## ZnGeN2 (P3m1): reaching a set minimum direct gap by adjusting biaxial strain in the (0001) plane

The question for ZnGeN2 (P3m1) is at which biaxial strain in the (0001) plane its minimum direct gap reaches 0.293 eV, within 0.010 eV. I am answering it with HSE06 calculations in VASP. The crystal structures used here had already been relaxed with PBEsol before I ran these calculations. Runs are possible only at 0, +0.75, +1.5 and +2.25 %, so the answer has to come from these settings.

At +0.75 % I get 0.451 eV. The value is above the target, and with a single point I cannot tell which way to move. I tried 0 % next and got 0.532 eV. A straight line through the last two runs reaches the target at about +2.21 %. The nearest available setting is +2.25 %, which gives 0.287 eV. Since this is within the tolerance, no further runs were needed.